This section searches 13 crystals of four elements for one with an effective electron mass of 0.233 mₑ, to within 0.030 mₑ. Candidates are calculated one at a time with PBEsol in VASP. Earlier calculations give the band gap for each candidate, as shown in the following table.

```json
[
  {"candidate": "Cs4ZnHgCl8 (Pm)", "band gap (eV)": 3.1},
  {"candidate": "Mg2Sc3GaO8 (R-3m)", "band gap (eV)": 3.7},
  {"candidate": "AlGaIn2O6 (R-3)", "band gap (eV)": 1.9},
  {"candidate": "Y2MgGeO6 (P4/mmm)", "band gap (eV)": 2.7},
  {"candidate": "KGaSiO4 (P6_3)", "band gap (eV)": 4.0},
  {"candidate": "Zn4CdTeSe4 (Imm2)", "band gap (eV)": 0.6},
  {"candidate": "ZnBe2Cd3Se6 (P1)", "band gap (eV)": 1.3},
  {"candidate": "K10Au2As3P (P3m1)", "band gap (eV)": 0.4},
  {"candidate": "K3NaSe2O6 (P-3)", "band gap (eV)": 4.3},
  {"candidate": "CsScNb2O7 (P4/mmm)", "band gap (eV)": 1.0},
  {"candidate": "YScH6O6 (P-6)", "band gap (eV)": 4.0},
  {"candidate": "NaScZn4N4 (P2/m)", "band gap (eV)": 0.9},
  {"candidate": "Al2InB5N8 (I-4m2)", "band gap (eV)": 3.0}
]
```

Earlier results suggest a useful rule for crystals of four elements: where the band gap is larger, the effective electron mass is mostly larger as well. The search followed this rule in choosing candidates.

1. Starting with YScH6O6, the calculated effective electron mass is 0.579 mₑ.
2. With the result too high, Y2MgGeO6 is chosen next for its smaller band gap of 2.7 eV. It gives 0.535 mₑ.
3. Since the result lies above the target, the next candidate should have a smaller band gap. This is ZnBe2Cd3Se6, with 1.3 eV, and its calculation gives 0.120 mₑ.
4. A straight line through the last two results puts the target at a band gap of about 1.7 eV. Of the remaining candidates, AlGaIn2O6 comes nearest, with 1.9 eV, and it gives 0.227 mₑ.

This value meets the target within the tolerance, so this crystal is the one being looked for.